# Matching the density of states near the Fermi level to a target across crystals that contain iridium

The goal is a density of states near the Fermi level of 0.39 states/eV per atom, to within 0.02 states/eV per atom, among 10 crystals that contain iridium. Candidates are calculated one after another with PBE in CP2K. Relaxation of the structures had been done earlier, with PBEsol. Already available for every candidate is its mean atomic mass:

```
candidate              mean atomic mass (u)
Ir3Ru4Re (P3m1)                      145.89
AgIrW2 (Pmm2)                        166.94
Co2PtIrSi4 (Pm)                       77.19
LaIrP (I4_1md)                       120.70
ZrTa2IrSi4 (Pm)                       94.71
Pd3Pt2IrSi3 (Pm)                     109.54
IrMoSi (half-Heusler)                105.42
Ni2PdIrSi4 (Pm)                       66.05
MnGa2Ir (P4/mmm)                      96.65
Al4CoNiIr2 (P4/mmm)                   76.25
```

In earlier results for crystals that contain iridium, mean atomic masses and densities of states near the Fermi level mostly rise together: a higher mean atomic mass, a higher density of states near the Fermi level. The selection follows this trend.

IrMoSi comes first and gives 0.70 states/eV per atom. Above the target. Next is Ni2PdIrSi4, whose mean atomic mass is lower at 66.05 u, with a result of 0.28 states/eV per atom. A straight line through the last two results puts the target at a mean atomic mass of about 76.36 u. Nearest among the rest is Al4CoNiIr2 (76.25 u), which gives 0.39 states/eV per atom. This crystal matches the target value 0.39 states/eV per atom, so the search stops after three runs.